### Dependence of the maximum atomic spin moment of Na2VMn3O8 (R-3m) on pressure

The question addressed is at which pressure the maximum atomic spin moment of Na2VMn3O8 (R-3m) comes to 2.62 μB, within 0.01 μB. It is answered with PBEsol calculations in VASP. Runs are restricted to 0, 2, 4 and 8 GPa.

The search is started at 8 GPa, where 2.56 μB is obtained. 2 GPa was chosen next and gave 2.65 μB. It was selected because the first run, made at an extreme setting, gave a value that was too low, which leaves only the settings on one side.

A straight line through the last two runs reaches the target at about 4.0 GPa. The nearest available setting, 4 GPa, gives 2.62 μB. The result at 4 GPa, 2.62 μB, is within the tolerance, so 4 GPa is taken as the answer.